At which share of Sc replaced by In does the formation energy of Sc5AlN6 (P2/m) reach −0.7755 eV/atom, within 0.1000 eV/atom? Calculations with PET-OMat-S+D3(BJ) in UPET answer this. Calculations are available only at 0, 40, 60, 80 and 100 %.

The first run is made at 40 %. The result is −1.1637 eV/atom.
The value is too low. With only one run, the direction is unclear. A run at 60 % gives −0.7686 eV/atom.
The value is within the tolerance of the target, so the search stopped.